Using UPET with PET-MAD-S 1.6, runs at several settings were made to find the biaxial strain in the (001) plane at which the in-plane stress of CoAuSe4 (P2_1/c) is 1.517 GPa, within 0.300 GPa. Only the settings -2, -1, +1 and +2 % were available for the runs.

A first run was made at -2 % and gave -3.094 GPa.
It is known that more stretching needs more tensile stress. As the current value was too low, this pointed towards -1 %, and that run returned -1.514 GPa.
A straight line through the last two runs reaches the target at about +0.9 %, so the next run was made at the nearest available setting, +1 %, which gives 1.433 GPa.
This is close enough to the target of 1.517 GPa, so the search ended after three runs.